### Selection of a crystal from crystals that contain ruthenium by its elastic constant C12

A crystal with an elastic constant C12 of 240 GPa, to within 4 GPa, is to be found among 8 crystals that contain ruthenium. Each candidate is calculated in turn with LDA in the unnamed plane-wave code. The formation energy of each candidate, known from earlier calculations, is listed in the following table.

```
candidate     structure  formation energy (eV/atom)
RuO2               Pa-3                     -1.3598
RuSi              P2_13                     -0.6953
La2MnRuO6         Fm-3m                     -2.6265
Ca2TiRuO6        P4/mmm                     -2.7923
TiRuPb2O6        P4/mmm                     -1.9489
Ba2TiRuO6        P4/mmm                     -2.8588
AlRu2Mo         Heusler                     -0.2951
NiRuSi     half-Heusler                      0.0275
```

Among crystals that contain ruthenium, a higher formation energy has mostly been found together with a higher elastic constant C12 in earlier results, and the selection was guided accordingly.

First, Ca2TiRuO6 is calculated, giving an elastic constant C12 of 185 GPa. A crystal with a higher formation energy is required, as the last value is too low. RuO2, whose formation energy is -1.3598 eV/atom, yields 238 GPa. The target 240 GPa is thereby met, so this crystal was taken as the one looked for.